Candidates from a set of 9 crystals that contain aluminium are calculated in turn, with PBE in SIESTA, until one has a formation energy within 0.05 eV/atom of −1.29 eV/atom. The mean atomic mass of each candidate is already known and is listed below.

```
candidate       structure  mean atomic mass (u)
Sc3AlInN5             R3m                 34.67
Al13Co2Pb            Amm2                 42.24
Zr2AlRu3            P-3m1                 85.44
AlGa2N3              P3m1                 34.74
AlNO4              P3_221                 17.50
Al3Ga3Bi2SbAs3         Cm                 87.88
ZrAlSiC               R3m                 39.58
Al2GaAs2P            Imm2                 50.75
AlIn4BAs5P             Cm                 75.22
```

For crystals that contain aluminium, earlier results indicate that the formation energy is mostly higher where the mean atomic mass is higher. This serves as a guide. The first candidate is Sc3AlInN5. Its formation energy comes out as −1.47 eV/atom. The result falls short of the target. The next candidate should have a higher mean atomic mass, and Al13Co2Pb, at 42.24 u, is chosen. It yields 0.09 eV/atom. The last two results, taken on a straight line, point to a mean atomic mass near 35.54 u. The next candidate is therefore AlGa2N3, at 34.74 u, which gives −0.90 eV/atom. The search ends without a match. From the results so far and the rule guiding the search, the wanted crystal should have a mean atomic mass between 34.67 u and 34.74 u. None of the untried candidates falls in that interval. The closest result was that of Sc3AlInN5, at −1.47 eV/atom.